We want to find the shear strain between [010] and [100] at which TaNb2P3 (Imm2) has a mean nearest-neighbour distance of 2.507 Å, give or take 0.001 Å. The runs use PBEsol in VASP 6.6.1. We can run the calculation at 0, +0.75, +1.5 and +2.25 %, and at no other setting.

A first run at +2.25 % yields 2.498 Å.

Because the first run already sat at the end of the range and came out too low, every remaining setting lies on one side of it. We therefore continued with +1.5 % and obtained 2.506 Å.

Since this is within the tolerance, we stop here.